**The maximum zone-centre phonon frequency without LO shift across crystals of space group I4/mmm that contain vanadium and the search for a chosen value**

The aim is to identify, among 13 crystals of space group I4/mmm that contain vanadium, one with a maximum zone-centre phonon frequency without LO shift of 190.6 cm⁻¹ within 20.0 cm⁻¹, and to this end the candidates are calculated one at a time with PET-OMat-S in UPET.

Each candidate's mean atomic mass is available beforehand and is given in the following table.

```
candidate  mean atomic mass (u)
TaV2N3                       54
Hf2VN3                       75
VSi3                         34
V3Cu2                        56
ZrV2C3                       38
SrVAs2                       72
Nb2V                         79
V8Pt                         67
VPt8                        179
Sc2VS4Cl2                    38
HfV2CN2                      53
NbV4C5                       36
ZrV2Co2                      62
```

The choice of candidates is guided by earlier results for crystals of space group I4/mmm that contain vanadium, in which the maximum zone-centre phonon frequency without LO shift is mostly lower where the mean atomic mass is higher. The first crystal calculated is HfV2CN2, which gives 653.7 cm⁻¹. Because the value exceeds the target, VPt8 is tried next, since its mean atomic mass of 179 u is higher. It returns 181.8 cm⁻¹. This crystal thus meets the target of 190.6 cm⁻¹, which concludes the search.